## How to set the strain along [010] under uniaxial stress so that Hf3PbSe8 (Cmmm) reaches a chosen uniaxial stress

We want the strain along [010] under uniaxial stress at which Hf3PbSe8 (Cmmm) has a uniaxial stress of −1.541 GPa, give or take 0.100 GPa. The runs below use PBEsol in VASP. You can't pick an arbitrary value here. Runs are possible only at -1.5, -0.75, +0.75 and +1.5 %.

The run at +1.5 % is the starting point, and it yields 1.461 GPa. At this point the result is too high. The physics helps here: more stretching needs more tensile stress. So +0.75 % is the sensible next step, and it returns 0.741 GPa. The linear estimate through the last two runs is about −1.63 %. Running the nearest setting, −1.5 %, gives −1.498 GPa. That meets the target within the tolerance, and the search ends here.